We ask what biaxial strain in its plane brings the electron affinity of SnSO4 (single layer) to 3.627 eV, allowing a deviation of 0.007 eV. The answer is sought through calculations with PBE in VASP. All structures had first been relaxed with PBEsol, and the present calculations were carried out on these relaxed structures. The search is confined to the settings -1, -0.5, 0, +0.5 and +1 %, since these are the only ones at which a run can be made.

The search opens with a run at 0 %, which gives 3.556 eV. The value so far lies below the target, but one run alone does not reveal the direction in which to move, so a second is made at -0.5 %, giving 3.592 eV.

Taking the last two results as lying on a straight line gives an estimate of about -0.99 % for the target. The closest setting available is -1 %, where the calculation gives 3.625 eV. This lies within the tolerance, and the search ends here.